At which pressure does the density of Ca3SbN (Pm-3m) reach 3.90 g/cm³, within 0.01 g/cm³? We answered this with calculations using AM05 in VASP. The available runs are restricted to 0, 1.5, 3 and 4.5 GPa, and intermediate settings were not computed.

We started at 4.5 GPa, which gives 4.06 g/cm³. Given that pressure raises the density, a value that is too high points toward 1.5 GPa, and the run there gave 3.89 g/cm³. The result falls within the tolerance, so no further runs are needed. In total the search took two runs. By interpolation between the runs, 3.90 g/cm³ itself corresponds to about 1.68 GPa.